Shear strain between [010] and [001] required for a given mean nearest-neighbour distance in PdPtGe (Amm2)

The search determines the shear strain between [010] and [001] at which the mean nearest-neighbour distance of PdPtGe (Amm2) reaches 2.5083 Å to within 0.0006 Å, using PET-MAD-S 1.6 calculations in UPET. The runs are restricted to 0, +1.8, +3.6 and +5.4 %.

The first run, at 0 %, gives 2.5198 Å.

Since the result at the extreme setting was already too high, the search continues on the one remaining side with +1.8 %, which gives 2.5178 Å.

The last step went the right way but not far enough, so +5.4 % is next, giving 2.5084 Å.

As this lies within the tolerance, no further runs are needed. The search took three runs.